Here the task is to find, among 16 crystals of space group Cm, a crystal whose maximum zone-centre phonon frequency without LO shift is 979.0 cm⁻¹, with a tolerance of 30.0 cm⁻¹. Each candidate is calculated separately with PET-MAD-S 1.6, running UPET 0.3.1. Earlier calculations give me the volume per atom for each candidate, as follows.

```
candidate,volume per atom (Å³)
Zn4TeSe3,24.189
Ge2Bi2S5,25.998
Mg2Hg2TeSe3,29.561
BaMgI2F2,27.547
Ti2TaNbSi8,14.344
Si3Ge4Pb,23.714
Ga5SbAs4,23.946
TaNb5AsP5,16.191
Ta5NbC3,13.870
Ga2B3As2N3,10.959
Li4GeCS6,19.955
Al7AsP6,20.844
Al2GaIn2As5,24.933
AuHgPbAs2,24.765
Al2GaBSb4,26.158
In7As3P4,26.836
```

Earlier results tell me that, for crystals of space group Cm, the maximum zone-centre phonon frequency without LO shift mostly goes down when the volume per atom goes up. This guides which candidate I try next.

To begin, I calculate Ge2Bi2S5 and obtain a maximum zone-centre phonon frequency without LO shift of 280.3 cm⁻¹. Since the value lies below the target, I choose a crystal with a smaller volume per atom. This is Ga2B3As2N3 (10.959 Å³), which gives 1005.5 cm⁻¹. The result lies within the tolerance of the target, which makes this the crystal I wanted.